Which share of Nb replaced by W brings the mean nearest-neighbour distance of Nb (bcc) to 2.8535 Å, within 0.0070 Å? The answer is sought with PBE in SIESTA 5.4.2. Calculations are available only at the following settings: 0, 25, 50, 75 and 100 %.

We start at 25 % and obtain 2.8357 Å.
The value is below the target, but the direction is not yet known, so we try 0 %. This gives 2.8695 Å.
The search ends without a match. Settings 0 % and 25 % are neighbours, and their results enclose the target of 2.8535 Å, yet both miss the tolerance. Closest is 0 % at 2.8695 Å. Linear interpolation places the target near 12 %.